The target here is a mean nearest-neighbour distance of 1.9509 Å for WMoO4 (Cmmm), accepted within 0.0010 Å. Runs at different values of the strain along [010] under uniaxial stress are calculated with r2SCAN in the unnamed plane-wave code until one meets it. The set of settings for which runs can be carried out is fixed to -1.5, -0.75, 0, +0.75 and +1.5 %.

At 0 %, the first calculation gives 1.9635 Å. So far the value is too high. It is known that stretching a crystal usually moves its atoms apart, and this points to -0.75 % as the next setting. The run there returns 1.9566 Å. From the last two runs, a linear estimate puts the target at about -1.37 %. The run is made at -1.5 %, the nearest available setting, and gives 1.9504 Å. This value matches 1.9509 Å within the tolerance, which ends the search.

For reference, the following table gives each run in sequence, as it was performed.

| strain (%) | mean nearest-neighbour distance (Å) |
|---|---|
| 0 | 1.9635 |
| -0.75 | 1.9566 |
| -1.5 | 1.9504 |